Using VASP with PBEsol, we search for the biaxial strain in the (10-10) plane that brings the volume per atom of GaP (wurtzite) to 20.4 Å³ within 0.1 Å³. The accessible settings are restricted to -2, -1, 0, +1 and +2 %.

Starting at 0 % gives 20.1 Å³.

The current value is too low, and stretching a crystal usually gives it more volume. The search therefore moves to +2 %, with 20.7 Å³.

From a straight line through the last two points, the target lies near +1.0 %. The run at +1 %, closest to it, yields 20.4 Å³.

With this result within tolerance, the search for 20.4 Å³ ends.